**The band gap of TaNbO5 (P2_1/m) and the biaxial strain in the (001) plane needed to hit the target**

I wanted to find the biaxial strain in the (001) plane at which TaNbO5 (P2_1/m) has a band gap of 1.72 eV (tolerance 0.02 eV), so I ran VASP with PBE at several settings. Of all the settings, only -1.5, 0, +1.5 and +3 % are open to me for runs.

I began with 0 %, which gave 1.94 eV.

The value was above the target. Since a single run doesn't show the direction, I made a second one at +3 %, which gave 1.61 eV.

The last two runs, joined by a straight line, point to about +2.0 %. I went with +1.5 %, the closest I could do, which gave 1.73 eV.

This meets the target of 1.72 eV within the tolerance, and I ended the search after three runs.

Below are all the runs I just described, in the order I made them.

| strain (%) | band gap (eV) |
|---|---|
| 0 | 1.94 |
| 3 | 1.61 |
| 1.5 | 1.73 |